**Screening crystals that contain silicon by minimum direct gap**

Which of 9 crystals that contain silicon has a minimum direct gap of 2.76 eV, within 0.10 eV? The minimum direct gap is calculated with PBEsol in GPAW 26.7.0, one candidate at a time. From earlier calculations, the formation energy is known for every candidate:

```
candidate	formation energy (eV/atom)
SiGe6O8 (P6_3mc)	-1.50
Si4GeSn (I-4m2)	0.09
Zn4SiGeO8 (I-4)	-1.80
Li2ZnSiS4 (I-4)	-1.03
Hf2SiN4 (Imma)	-1.25
Y4HfSi3O14 (R-3m)	-3.30
Rb3SiH7 (P4/mbm)	-0.21
ZrSi2O6 (C2)	-2.92
ZrTiSi2O8 (Pm)	-2.92
```

For crystals that contain silicon, earlier results link a higher formation energy to a smaller minimum direct gap in most cases, which helps pick the next candidate. The first candidate is ZrSi2O6, with a minimum direct gap of 5.43 eV. That is too high, so the next candidate has a higher formation energy: Li2ZnSiS4, at -1.03 eV/atom. It gives 3.32 eV. A linear estimate from the last two results gives a formation energy of about -0.53 eV/atom. The closest remaining candidate is Rb3SiH7, with -0.21 eV/atom. It gives 2.82 eV. With 2.82 eV, Rb3SiH7 meets the target of 2.76 eV.